The strain along [0001] under uniaxial stress at which MgB2 (P6/mmm) attains a chosen transverse strain

We next determine the strain along [0001] under uniaxial stress that gives MgB2 (P6/mmm) a transverse strain of 0.088 %, within 0.010 %, through a series of PBEsol calculations in the unnamed plane-wave code. Runs are available at -1.6, -0.8, +0.8 and +1.6 % and at no other settings.

A first run at +1.6 % returns -0.130 %.

The value so far is too low. Since a crystal that is stretched in one direction usually shrinks across it, the next run moved to -0.8 %, which gave 0.045 %.

From a straight line through the last pair of results, the target should be reached near -1.39 %. The nearest setting available to us is -1.6 %, and it yields 0.088 %.

This is within the tolerance of the target value, so the search ends here after three runs.